Screening crystals that contain strontium for a target elastic constant C44

The target was an elastic constant C44 of 41 GPa, within 3 GPa, and the candidates were 12 crystals that contain strontium. I calculated them one at a time with MACE-MPA-0 in MACE.

The table below lists the formation energy of each candidate, taken from earlier calculations.

```
candidate,formation energy (eV/atom)
SrCa2BiP (P4/mmm),-0.90
Sr2ZnTeO6 (Fm-3m),-2.16
Sr3HfSnO7 (I4mm),-2.94
BaSrRhO4 (I4mm),-2.05
Sr2TiMoS6 (I4/m),-1.26
Sr2RuSnO6 (Fm-3m),-2.07
Sr2MgReS6 (Fm-3m),-0.97
SrVNiAs2 (I-4m2),-0.70
Sr2TiIrS6 (I4/m),-1.16
Sr2CaTe3 (P-3m1),-1.74
Sr3Zr2RuO9 (P4/mmm),-2.86
Sr2NbGaO6 (P4/mmm),-2.77
```

I relied on a trend seen in earlier results for crystals that contain strontium: a higher formation energy mostly came with a lower elastic constant C44.

The search began with Sr2CaTe3, for which I got 28 GPa. The result fell short, so the next pick was Sr2ZnTeO6, which has a lower formation energy (−2.16 eV/atom). That gave 73 GPa. A straight line through the last two results put the target at a formation energy of about −1.86 eV/atom. Of the crystals left, BaSrRhO4 came nearest (−2.05 eV/atom), and it gave 39 GPa. That was within the tolerance of the target, so this crystal was the one I was looking for.